## Matching a wanted Debye temperature with one of the crystals of four elements

We look for a Debye temperature of 382.20 K, within 10.00 K, among 13 crystals of four elements, calculating one candidate at a time with SevenNet-l3i5 in SevenNet.

The mean atomic mass of every candidate is already known:

| candidate | structure | mean atomic mass (u) |
|---|---|---|
| Sr2CaTa3O9 | P4/mmm | 60 |
| Zn2Hg2Se3S | Pm | 100 |
| MgZnAl4O8 | Cm | 23 |
| Mn2SeSO8 | Amm2 | 29 |
| Al10GaInAs12 | Amm2 | 56 |
| CoNiIrSi6 | I4mm | 53 |
| In3AsPN | P3m1 | 77 |
| YCd4BiO4 | P4/mmm | 81 |
| BaSc2Si2O8 | P-3 | 32 |
| Ag3Bi2SbTe6 | P-3m1 | 136 |
| AlGaI6O18 | P3 | 44 |
| TiSnPb2O6 | P4/mmm | 68 |
| BaSrHf2O6 | P4/mmm | 68 |

Earlier results for crystals of four elements show that those with a higher mean atomic mass mostly have a lower Debye temperature. We use this to guide the choice.

The calculation for BaSc2Si2O8, the first candidate, gives 356.27 K. The result is below the target, so we move to a lower mean atomic mass. The crystal Mn2SeSO8, at 29 u, gives 387.49 K. That matches 382.20 K closely enough, and we have found our crystal.